### Screening crystals of space group Fm-3m for a target mean nearest-neighbour distance

The task is to find, among 10 crystals of space group Fm-3m, one with a mean nearest-neighbour distance of 3.21 Å, within 0.02 Å. Candidates are calculated one after another with PBE+D3 in CP2K. We already have the mean atomic mass for each crystal, as follows.

```
candidate,mean atomic mass (u)
Li3Zn,22
Li3Au,54
Cs2CaZnBr6,85
Li3Cd,33
Rb2SnI6,117
Rb2SnBr6,85
K2NaAlF6,24
Li3Sb,36
Cs2InCuBr6,92
Cs2SnI6,127
```

Among crystals of space group Fm-3m, a higher mean atomic mass has mostly gone with a larger mean nearest-neighbour distance in earlier results. This guides which candidate to try next.

First, Cs2CaZnBr6 is calculated, with a result of 2.93 Å.

The result is too low. Going to a higher mean atomic mass leads us to Rb2SnI6 (mean atomic mass 117 u), with a result of 3.21 Å.

This matches the target of 3.21 Å within the tolerance, so this crystal is the one we were looking for, found after two runs.